Here the target is a band gap of 2.968 eV, within 0.070 eV. There are 8 crystals of space group Cmme that contain oxygen to choose from. We work through them one at a time with r2SCAN in VASP. The geometries come from an earlier relaxation with PBE.

The mean atomic mass is already known for every candidate. It is listed below.

```
candidate	mean atomic mass (u)
InAuO	109.26
NdClO	65.23
InHgO	110.47
TlCuO	94.64
Mg2ZnSiO5	24.67
CuAgO	62.47
InCuO	64.79
LiCuO	28.83
```

We use a rule from earlier results for crystals of space group Cmme that contain oxygen. A higher mean atomic mass usually comes with a smaller band gap. This guides the choice.

Our first choice is TlCuO. The calculation gives 0.000 eV. The result is below the target. We move to Mg2ZnSiO5, with a lower mean atomic mass of 24.67 u. Its result is 2.994 eV. This crystal meets the target of 2.968 eV. The search is complete.